### Exercise: setting the Debye temperature of SiGe (P-3m1) by changing the biaxial strain in the (0001) plane

Using PBEsol in Quantum ESPRESSO, we search for the biaxial strain in the (0001) plane at which the Debye temperature of SiGe (P-3m1) equals 423 K within 1 K. In this exercise, calculations are limited to 0, +1, +2 and +3 %.

At 0 %, the first calculation gives 435 K. Our first run sat at the end of the range of settings, and its value came out too high. Only settings on one side remain, so we try +1 % next, which gives 433 K. The result moved the right way without reaching the target. A run further on, at +3 %, gives 423 K. We are within the tolerance now, so the search stops here after three runs.